Crystals of space group R-3m screened for minimum direct gap

This section searches 13 crystals of space group R-3m for a minimum direct gap of 3.8 eV, within 0.1 eV. Calculations are done individually with GPAW 26.7.0, using HSE06@PBE. Geometry relaxation had been carried out with PBE and was not repeated here. Known values of the mean atomic mass for all candidates are given in the following table.

```
candidate    mean atomic mass (u)
NaAsF4                       29.0
NaLuS2                       65.5
Hf5SiN8                      73.8
NaLuSe2                      89.0
KLuS2                        69.5
K3Au3Sb2                    119.0
Cs4NbInBr12                  94.3
LiAlO2                       16.5
Ba2HgB2O6                    53.9
RbLuS2                       81.1
PbSb2O6                      60.7
ZrHgN2                       80.0
SrCaBr4                      74.6
```

The selection uses a trend from earlier results for crystals of space group R-3m: where the mean atomic mass is higher, the minimum direct gap is mostly smaller.

First run: SrCaBr4, with a minimum direct gap of 5.6 eV. Since the value is above the target, Cs4NbInBr12 is chosen next for its higher mean atomic mass of 94.3 u. It yields 2.0 eV. A straight line through the last two results puts the target at a mean atomic mass of about 84.4 u. Of the remaining candidates, RbLuS2 comes nearest (81.1 u), and it gives 4.2 eV. Too high. Moving to a higher mean atomic mass, the next run is NaLuSe2 (mean atomic mass 89.0 u), with a result of 3.8 eV. This crystal is the one sought, and the search ends.